## Finding a crystal with a chosen density among crystals of four elements

Target: density of 7.637 g/cm³ ± 0.300 g/cm³ among 15 crystals of four elements. Candidates are calculated one by one with r2SCAN+D3(BJ) in GPAW.

Candidates with their known mean atomic mass:

```
candidate           mean atomic mass (u)
W4TeSe4S3 (P3m1)                  106.25
GaIn2Se2S2 (P3m1)                  74.49
Bi5AsTe5Se4 (P3m1)                138.25
Li6IBrCl4 (Cmmm)                   32.52
NbAlAs2Br2 (P2/m)                  71.59
TaMoTe2S2 (P3m1)                   99.37
Pt3TeSe4S (Cm)                    117.86
CsPbIF2 (P4/mmm)                  101.00
NbCuSe2O7 (Cmcm)                   38.76
Li4Al3GaC4 (P-43m)                 18.87
K2NaAsCl6 (Fm-3m)                  38.88
Na3BSeS2 (C2/c)                    31.84
NbWSe2S2 (Pm)                      83.13
TiPtSe3S (P3m1)                    85.32
HfSnTe2S2 (P2/m)                  102.75
```

Earlier results for crystals of four elements show that those with a higher mean atomic mass mostly have a higher density. This guides the choice of the next candidate. Run 1, Li4Al3GaC4: 3.184 g/cm³. Too low. TaMoTe2S2, whose mean atomic mass is 99.37 u, is higher in mean atomic mass and gives 7.474 g/cm³. The result is close enough to 7.637 g/cm³, and the search ends with this crystal.